Among 8 crystals of space group Pm-3, the search looks for a density of states near the Fermi level of 0.527 states/eV per atom, within 0.030 states/eV per atom. Each candidate is calculated in turn with SCAN in VASP 6.6.1. The structures used here were relaxed with PBE in advance. The mean atomic mass of each candidate is already known:

```
candidate	mean atomic mass (u)
AlMo6Si	79
Ta6SnPb	176
AlMo6Ge	84
Mo6SnPb	113
AlMo6Sn	90
Nb6AlSb	88
Nb6SnPb	110
AlGaMo6	84
```

Earlier results for crystals of space group Pm-3 show that those with a higher mean atomic mass mostly have a higher density of states near the Fermi level. This guides the choice here.

For Nb6AlSb, the first candidate, the result is 1.321 states/eV per atom. Too high, so next is AlMo6Ge, with its lower mean atomic mass (84 u). It comes out at 0.510 states/eV per atom. This is the crystal that was sought, and the search ends.